The aim is a mean nearest-neighbour distance of 1.8743 Å for GeO2 (rutile), within 0.0008 Å. The shear strain between [001] and [110] required is searched for with PBEsol in the unnamed plane-wave code. Calculations are available for 0, +1.5, +3 and +4.5 % only.

A first run at 0 % gives 1.8843 Å. The first run was made at the extreme setting and gave a value that is too high, so only settings on one side remain. The next run, at +3 %, gives 1.8741 Å. The target is thus met within the tolerance after two runs. An interpolation between the runs gives about +2.94 % as the setting for exactly 1.8743 Å.